## Screening of crystals of space group P4/mmm by Debye temperature

To find a Debye temperature of 546.1 K within 10.0 K among 8 crystals of space group P4/mmm, the candidates are calculated one by one with vdW-DF-C09 in SIESTA 5.4.2.

Each candidate's mean atomic mass is known in advance and appears in the following table.

| candidate | mean atomic mass (u) |
|---|---|
| HfTiPb2O6 | 73.68 |
| Ca2SO | 32.05 |
| WSO2 | 61.97 |
| ZnCuO2 | 40.23 |
| AgAu | 152.42 |
| Ni2CN | 35.85 |
| WS2O | 65.99 |
| RbTlH2 | 72.97 |

Within crystals of space group P4/mmm, earlier results link a higher mean atomic mass to a smaller value of Debye temperature in most cases. The candidates are chosen accordingly.

The calculation for WS2O, taken first, yields 419.2 K. To raise the value, the next candidate is Ca2SO, with a lower mean atomic mass of 32.05 u. Its result is 542.1 K. With this result the search for a crystal matching 546.1 K is complete.